We have 14 crystals that contain cadmium and want the one whose mean nearest-neighbour distance is 2.0854 Å, give or take 0.0300 Å. Using PBE+D3(BJ) in CP2K, we compute the mean nearest-neighbour distance candidate by candidate. We start from the known mean atomic mass of each candidate:

| candidate | structure | mean atomic mass (u) |
|---|---|---|
| ZnCdSn2O6 | R3 | 51.12 |
| ZnCd2HgS4 | P3m1 | 77.38 |
| MgCdGe2As4 | I-4 | 72.71 |
| CdTe | P3_121 | 120.00 |
| Zn3Cd3HgSe7 | R3m | 91.91 |
| MgZn3Cd3Se7 | R3m | 79.32 |
| CaCdSb | P-62m | 91.42 |
| Cd2AsCl | R3m | 83.80 |
| Cd2TeS | P3m1 | 96.12 |
| Cd2SbCl | R3m | 95.51 |
| CdSiN2 | P-6m2 | 42.13 |
| ZnCdSe2 | P3m1 | 83.93 |
| MgZn3CdO5 | Cm | 41.28 |
| CdGeS2 | I4/mcm | 62.29 |

Earlier results for crystals that contain cadmium show that those with a higher mean atomic mass mostly have a larger mean nearest-neighbour distance. We use this to guide the choice.

The first candidate, MgZn3CdO5, comes out at 2.0099 Å. Since the result is below the target, we pick ZnCdSn2O6, with a higher mean atomic mass of 51.12 u. Result: 2.0819 Å. This is the crystal we were looking for, found after two runs.